Goal: find the biaxial strain in the (0001) plane at which the strain normal to the plane of Se (P3_221) reaches 0.6 %, within 0.1 %. Calculations with vdW-DF-cx in SIESTA are used to answer this. We can run at -1, -0.5, +0.5 and +1 %, with nothing in between.

Run 1, at +0.5 %, comes out at -0.3 %. Result too low at this point. It is known that a crystal that is stretched in a plane usually gets thinner across it. Following that, -1 % was tried and gave 0.7 %. Close enough to 0.6 %. Done after two runs.